## Determination of the biaxial strain in the (0001) plane at which Ga2In2SeS3 (P3m1) attains a target band gap

It was to be determined at which biaxial strain in the (0001) plane the band gap of Ga2In2SeS3 (P3m1) comes to 0.62 eV within 0.02 eV. Calculations were performed with GPAW at the PBE+D3(BJ) level. Calculations can be performed only at the following settings: 0, +0.5, +1 and +1.5 %.

The first run, at +1 %, gave 0.66 eV. With the value above the target and only one run available, a second point was required. At +0.5 %, 0.75 eV was obtained. The value moved away from the target with the last step. A run at +1.5 %, on the opposite side, gave 0.57 eV. No setting is found that meets the tolerance. The results for the neighbouring settings +1 % and +1.5 % enclose the target of 0.62 eV without reaching it closely enough. The best result, 0.66 eV, is recorded for +1 %. Linear interpolation gives about +1.22 % as the point where the target would be met.